# Matching a required density among crystals that contain arsenic

Which of 11 crystals that contain arsenic has a density of 4.832 g/cm³, within 0.200 g/cm³? The density is calculated with PBE in VASP 6.6.1, one candidate at a time.

The mean atomic mass of each candidate is already known:

| candidate | structure | mean atomic mass (u) |
|---|---|---|
| BiAsS | P4/mmm | 105.32 |
| RbGaAsO4 | F-43m | 42.02 |
| InSb2As3 | P4/mmm | 97.18 |
| NbAs | rock salt | 83.91 |
| YAs2 | rutile | 79.58 |
| PbAs | P4/mmm | 141.06 |
| As2O | Immm | 55.28 |
| Sc4AlAs | F-43m | 46.95 |
| Al3AsN2 | I-4m2 | 30.65 |
| In4SbAs3 | P-4m2 | 100.73 |
| GaAlAs2 | R-3m | 61.64 |

Among crystals that contain arsenic, a higher mean atomic mass has mostly gone with a higher density in earlier results, and the search uses this as a guide.

First comes Al3AsN2. Its density is 3.636 g/cm³. The result is too low. A crystal with a higher mean atomic mass follows, As2O at 55.28 u, and gives 4.789 g/cm³. This crystal meets the target of 4.832 g/cm³ within the tolerance and is the one that was looked for.